### Search over thickness of a film with (11-20) faces for a target electron affinity in LiGaO2 (R-3m)

At which thickness of a film with (11-20) faces does the electron affinity of LiGaO2 (R-3m) come to 3.52 eV, within 0.01 eV? Calculations with LDA in Quantum ESPRESSO 7.5 give the answer. Keep in mind that runs exist for 4.3, 5.8, 7.2 and 8.7 Å only.

Starting at 5.8 Å, we obtain 3.66 eV.

That is too high, and one run alone does not show which way to go, so a second run is made at 8.7 Å. It gives 3.51 eV. The result lies within the tolerance, and no further runs are needed.